**A target Young's modulus among crystals that contain zinc**

Among 16 crystals that contain zinc, we look for one with a Young's modulus of 87 GPa, to within 3 GPa. Candidates are calculated one after another with PET-OMat-S in UPET 0.3.1.

For each candidate, the mean nearest-neighbour distance is already available from previous calculations:

```json
[
  {"candidate": "ZnBeS2 (P6_3mc)", "mean nearest-neighbour distance (Å)": 2.176},
  {"candidate": "SrZnCuGe2 (I-4m2)", "mean nearest-neighbour distance (Å)": 2.702},
  {"candidate": "Zn5Te3Se2 (R3m)", "mean nearest-neighbour distance (Å)": 2.562},
  {"candidate": "Zn2GeSnAs4 (Aem2)", "mean nearest-neighbour distance (Å)": 2.484},
  {"candidate": "ZnAl4As4Se (R3m)", "mean nearest-neighbour distance (Å)": 2.460},
  {"candidate": "Mg2ZnCdTe4 (P3m1)", "mean nearest-neighbour distance (Å)": 2.775},
  {"candidate": "TiZnNi2 (Heusler)", "mean nearest-neighbour distance (Å)": 2.540},
  {"candidate": "Zn2Ge2AsP3 (C2)", "mean nearest-neighbour distance (Å)": 2.377},
  {"candidate": "TiZnCu2Se2S2 (Aem2)", "mean nearest-neighbour distance (Å)": 2.315},
  {"candidate": "ZnCd5Se4S2 (P3m1)", "mean nearest-neighbour distance (Å)": 2.587},
  {"candidate": "ZnCd3Te4 (P3m1)", "mean nearest-neighbour distance (Å)": 2.797},
  {"candidate": "ZnAgAuGeTe4 (P2)", "mean nearest-neighbour distance (Å)": 2.702},
  {"candidate": "Li6ZnGa2 (C2/m)", "mean nearest-neighbour distance (Å)": 2.606},
  {"candidate": "ZnAg6Si (Pmm2)", "mean nearest-neighbour distance (Å)": 2.792},
  {"candidate": "Mg5ZnSe5S (Pm)", "mean nearest-neighbour distance (Å)": 2.529},
  {"candidate": "ZnGeN2 (R3m)", "mean nearest-neighbour distance (Å)": 1.892}
]
```

Among crystals that contain zinc, a larger mean nearest-neighbour distance has mostly gone with a lower Young's modulus in earlier results. The search uses this as a guide. The search begins with ZnAg6Si, which gives 60 GPa. Since the value is below the target, we move to a smaller mean nearest-neighbour distance and take SrZnCuGe2, whose mean nearest-neighbour distance is 2.702 Å. The result is 89 GPa. This crystal meets the target 87 GPa within the tolerance, so it is the one sought. The search ends after two runs.